Finding the biaxial strain in the (001) plane that gives SiGeO4 (Cmmm) the wanted minimum direct gap

At which biaxial strain in the (001) plane does the minimum direct gap of SiGeO4 (Cmmm) come to 2.37 eV, within 0.02 eV? We answer this with PBE+D3 calculations in CP2K 2026.2. The settings we can compute are limited to -1.5, 0, +1.5 and +3 %.

The first run, at 0 %, gives 2.53 eV. We are above the target but do not yet know which way to go, so we also run at +1.5 %. That gives 2.37 eV. With that, the result is within the tolerance and the search is done.